Selecting a crystal from crystals of four elements by its effective hole mass

Here 9 crystals of four elements are screened for an effective hole mass of 0.333 mₑ, within 0.010 mₑ. The effective hole mass of each candidate is computed separately with LDA in the unnamed plane-wave code.

The band gap of each candidate is known from earlier calculations. The following table lists these values.

\begin{tabular}{lrr}
\hline
candidate & structure & band gap (eV) \\
\hline
HfTi2Pb3O9 & Cm & 2.085 \\
MgZn4CdSe6 & P3m1 & 1.060 \\
Al6As3P2N & Cm & 0.307 \\
TaPb2BiO6 & Amm2 & 1.304 \\
BaHfTi2O7 & Imma & 2.572 \\
Cs2MgPbBr6 & Pmm2 & 1.896 \\
Zn3BeCd4Te8 & Pm & 0.937 \\
Mg3Zn5Te6Se2 & R3m & 0.750 \\
ZnCd3Te3Se & R3m & 0.556 \\
\hline
\end{tabular}

Earlier results for crystals of four elements show that those with a larger band gap mostly have a larger effective hole mass. This guides the choice of candidates. The first candidate is ZnCd3Te3Se. Its effective hole mass comes out as 0.137 mₑ. Being below the target, this calls for a candidate with a larger band gap. TaPb2BiO6, at 1.304 eV, gives 0.581 mₑ. A straight line through the last two results puts the target at a band gap of about 0.886 eV. Of the crystals left, Zn3BeCd4Te8 comes nearest (0.937 eV) and gives 0.221 mₑ. A straight line through the last two points indicates a band gap of about 1.051 eV, and MgZn4CdSe6, whose band gap of 1.060 eV is the nearest among the rest, returns 0.334 mₑ. The result meets the target of 0.333 mₑ within the tolerance. This crystal is the one sought, and the search ends after four runs.